This entry searches 16 crystals that contain tellurium for one whose band gap is 2.77 eV to within 0.10 eV. Candidates are calculated one after another with HSE06, using VASP. All structures were first relaxed with r2SCAN, and the properties were then calculated on those geometries. What is known beforehand is the mean atomic mass of each candidate, as given below.

\begin{tabular}{lr}
\hline
candidate & mean atomic mass (u) \\
\hline
Mg5TeSe4 (I-4m2) & 56.5 \\
PdPtTe4 (Pca2\_1) & 135.3 \\
Zn4TeSe3 (P3m1) & 78.3 \\
In2TeS4 (I4/m) & 69.4 \\
ZnBeTe2 (P-4m2) & 82.4 \\
AlCuTe2 (I-42d) & 86.4 \\
ZnCd2Hg3Te3S3 (Cm) & 114.2 \\
Hg2TeS (Fmmm) & 140.2 \\
Mg2TeSe (P3m1) & 63.8 \\
HgCdTe2 (P3m1) & 142.1 \\
SnTe (P6\_3/mmc) & 123.2 \\
ScGeBiTe4 (I-4m2) & 119.6 \\
Hg2TeS (I-42d) & 140.2 \\
CdAu2GeTe4 (Pmm2) & 136.2 \\
GaAgTe2 (F-43m) & 108.2 \\
GaAuTe2 (P-3m1) & 130.5 \\
\hline
\end{tabular}

The choice is guided by earlier results for crystals that contain tellurium, in which the band gap mostly falls as the mean atomic mass rises.

First to be calculated is SnTe, which comes out at 0.76 eV. Since the result lies below the target, the next candidate should have a lower mean atomic mass. The crystal Mg2TeSe, with 63.8 u, gives 2.63 eV. A linear estimate through the previous two points places the target at a mean atomic mass near 59.4 u. Of the untried candidates, Mg5TeSe4 with 56.5 u lies closest and comes out at 2.78 eV. This meets the target of 2.77 eV within the tolerance, so this crystal is the match, after three runs.